Among 14 crystals of space group Fm-3m, a volume per atom of 35.92 Å³ (tolerance 1.00 Å³) is sought. Each candidate is calculated in turn with PET-OMAD-S using UPET. The mean atomic mass of each candidate is already known and is listed below.

```
candidate,mean atomic mass (u)
Sr2ZrTiO6,41
Cs2TeBr6,97
ScBiH6,32
Cs2HfI6,134
Cs2NaScBr6,81
Zr3PbO4F6,47
BaCaTi2O6,37
Rb2SbCl6,56
Rb2NbBiO6,57
K2SnBr6,75
Cs2TeCl6,67
Ba2TiNbO6,51
K2SeBr6,71
Li3Cd,33
```

Trend from earlier results, limited to crystals of space group Fm-3m: higher mean atomic mass, mostly larger volume per atom. Candidates are picked accordingly.

1. Starting with Zr3PbO4F6 gives a volume per atom of 11.55 Å³.
2. Too low. The next choice is Cs2TeBr6, whose mean atomic mass is higher at 97 u. It yields 35.83 Å³.

This meets the target: Cs2TeBr6, with 35.83 Å³.